Problem: at which strain along [1-100] under uniaxial stress does the volume per atom of GeTe (R3m) reach 27.47 Å³, within 0.01 Å³? We answer this with calculations using r2SCAN in GPAW 26.7.0. The calculations are limited to the settings -3, -2, -1 and 0 %.

A first calculation at 0 % yields 27.68 Å³. The value so far is too high. We know that stretching a crystal usually gives it more volume. This tells us which side to search. The next setting is −1 %, and it gives 27.60 Å³. From the last two points, a straight line predicts the target at roughly −2.6 %. We choose −3 %, which is closest. The result is 27.47 Å³. The tolerance is met. The search took three runs.